Tuning the mean nearest-neighbour distance of ZnSnS2 (R3m) by biaxial strain in the (0001) plane

At which biaxial strain in the (0001) plane does the mean nearest-neighbour distance of ZnSnS2 (R3m) reach 2.454 Å, within 0.003 Å? I answer this question with calculations using rev-vdW-DF2 in VASP. The available data are limited to the settings -2.4, -1.2, 0, +1.2 and +2.4 %.

I started the search at −1.2 %, where the value comes out as 2.429 Å. The value so far is too low. Since stretching a crystal usually moves its atoms apart, I move to 0 %, which gives 2.441 Å.

Drawing a straight line through the two most recent points, I expect the target at about +1.3 %. The nearest setting I can use is +1.2 %, giving 2.454 Å. This lies within the tolerance of the target, so I end the search here, after three runs.